## Selecting from crystals that contain sulfur by band gap

Among 11 crystals that contain sulfur, we look for one with a band gap of 3.81 eV, within 0.10 eV. The band gap is calculated with B3LYP in VASP for one candidate after another. Before these calculations, the structures were relaxed with a different method, PBEsol. We start from the mean atomic mass of the candidates, known in advance and given in the following table.

```
candidate     structure  mean atomic mass (u)
RbBiS2             R-3m                 89.64
Cd3Hg2Te4S           Cm                128.09
LiYS2              R-3m                 39.99
FeSO4              Pnma                 25.32
Li2H2SO5           P2_1                 12.80
MgS              P6_3mc                 28.18
CdS         zinc blende                 72.23
Na2LiY3S6          C2/m                 42.67
Y2MoGeS8          I-4m2                 50.24
Zn2SeS            P-4m2                 60.45
Pb5SeS4           I-4m2                124.32
```

Among crystals that contain sulfur, a higher mean atomic mass has mostly gone together with a smaller band gap in earlier results, and this guides our choice.

1. First we calculate Li2H2SO5 and find 8.02 eV.
2. Too high, then, and so the next candidate should have a higher mean atomic mass. We take RbBiS2 (89.64 u) and find 2.49 eV.
3. A linear estimate from the last two results points to a mean atomic mass of about 71.30 u. Of those left, CdS is nearest at 72.23 u. It gives 2.53 eV.
4. Since we are below the target, we choose a crystal with a lower mean atomic mass. Y2MoGeS8, at 50.24 u, gives 1.94 eV.
5. The value for Y2MoGeS8 lies further from the target, which the rule of thumb did not predict. So the mean atomic mass is not all that matters, and we go on. Since we are below the target, we choose a crystal with a lower mean atomic mass. FeSO4, at 25.32 u, gives 3.81 eV.

This crystal meets the requirement, which completes the search.